For TiC (rock salt), the question is which biaxial strain in the plane normal to [111] brings the pressure to 5.4 GPa, within 0.9 GPa. Runs with PBEsol in the unnamed code settle it. Only a discrete set of settings can be examined here, namely -2.5, -2.08, -1.25, -0.42, +0.42, +0.83, +1.25, +1.67, +2.08 and +2.5 %.

A first calculation at +2.08 % yields -7.2 GPa. It helps here to recall that stretching a crystal lowers the pressure in it. The value obtained so far is too low, so the next run uses +0.42 %, on the side this indicates, and yields -1.5 GPa. A straight line through the last two runs reaches the target at about -1.59 %. The nearest setting available is -1.25 %, which gives 4.9 GPa. This lies within the tolerance of the target, so the search ends after three runs.